Finding the thickness of a film with (100) faces that gives Mo2AsP (Pmn2_1) a chosen work function

Our target is a work function of 4.370 eV for Mo2AsP (Pmn2_1), with a tolerance of 0.003 eV. The setting we vary is the thickness of a film with (100) faces, and each run uses PBE in VASP 6.6.1. The workflow can run calculations only at 5, 6.6, 8.3 and 9.9 Å.

We start at 5 Å and obtain 4.571 eV. The first run used the setting at one end of the available range, and its result was too high. That leaves only the settings on one side, so the workflow moves on to 8.3 Å, which gives 4.378 eV. The last step went the right way but not far enough, so the next run is at 9.9 Å, further on. It gives 4.370 eV. That is close enough to 4.370 eV to fall within the tolerance, and the search stops after three runs.

The table below lists every run described above, in the order in which it was made.

```
thickness (Å)  work function (eV)
5                           4.571
8.3                         4.378
9.9                         4.370
```